For WMo (Imma), the aim is to find the thickness of a film with (001) faces at which the mean nearest-neighbour distance becomes 2.5803 Å, within 0.0060 Å. This was done with PBE, using the unnamed code. I should say that runs are possible at 4.5, 9, 13.5 and 18 Å and at nothing in between.

Starting at 13.5 Å, the result was 2.6925 Å. This is above the target, but a single run doesn't show which way to move. A second run at 18 Å gave 2.7076 Å. That went the wrong way. The next setting was 9 Å, on the other side, and it gave 2.6757 Å. The direction was right, but the step was too small. The next run, at 4.5 Å, gave 2.5813 Å. This result is close enough to 2.5803 Å, so no further runs are needed. The search took four runs in total.